### Finding the strain along [11-20] under uniaxial stress that gives Pb6SeS5 (P-3m1) a chosen density

The question here is at which strain along [11-20] under uniaxial stress the density of Pb6SeS5 (P-3m1) reaches 7.465 g/cm³, to within 0.004 g/cm³. We answer it with PBE calculations in VASP. The calculations can only be run at the following settings: 0, +1, +2 and +3 %.

A first run at 0 % returns 7.491 g/cm³. The result so far is too high. Since stretching a crystal usually lowers its density, the next setting should lie on the side that corrects this, so we ran +1 %, which gave 7.463 g/cm³. That is close enough to the target of 7.465 g/cm³, and no further runs were needed. In total the search took two runs. If we interpolate between the runs, the setting for exactly 7.465 g/cm³ comes out at about +0.93 %.